Finding the biaxial strain in the (001) plane that brings MgScGe2 (Amm2) to a chosen mean nearest-neighbour distance

This search asks which biaxial strain in the (001) plane gives MgScGe2 (Amm2) a mean nearest-neighbour distance of 2.6598 Å, to within 0.0009 Å. Each step is a PBEsol calculation in GPAW. We can compute the crystal only at -1.6, -0.8, 0, +0.8 and +1.6 %.

We start at +0.8 % and obtain 2.6672 Å. The current value is too high. It is known that stretching a crystal usually moves its atoms apart, so the search shifts to -0.8 % and finds 2.6601 Å. The value falls inside the tolerance around the target, which ends the search after two runs.